**Finding the thickness of a film with (100) faces at which CoRh (C2/m) reaches a given net spin moment per atom**

We searched for the thickness of a film with (100) faces that brings the net spin moment per atom of CoRh (C2/m) to 1.151 μB within 0.006 μB, using PBEsol in the unnamed code. The possible settings are 4.2, 8.3, 12.5 and 16.6 Å, and no others.

Starting at 8.3 Å, we obtain 1.241 μB.

Since the value is too high and one run leaves the direction open, we test 16.6 Å and get 1.136 μB.

The results at 8.3 Å and 16.6 Å enclose the target. At 12.5 Å, between them, we get 1.151 μB.

This lies close enough to the target of 1.151 μB, and the search is complete after three runs.